Which of 8 crystals of space group R3m has a longitudinal speed of sound of 6.41 km/s, within 0.05 km/s? To answer this, the longitudinal speed of sound is calculated candidate by candidate at the PBE level using GPAW 26.7.0.

The volume per atom of each candidate, known from earlier calculations, is listed below.

| candidate | volume per atom (Å³) |
|---|---|
| Zn2TeS | 24.6 |
| ZnHgSeS | 25.1 |
| GeSe | 23.5 |
| BaCeO2F2 | 16.8 |
| SrTiO3 | 12.3 |
| ZnHgS2 | 23.4 |
| GeTe | 27.9 |
| GeS | 20.8 |

The choice of candidates is guided by the observation, from earlier results for crystals of space group R3m, that a larger volume per atom tends to coincide with a lower longitudinal speed of sound.

For the first candidate, GeTe, the calculated longitudinal speed of sound is 3.32 km/s. As this falls short of the target, a crystal with a smaller volume per atom is chosen next: SrTiO3, with 12.3 Å³, which gives 6.44 km/s. The result agrees with 6.41 km/s within the tolerance, so this crystal is the one sought.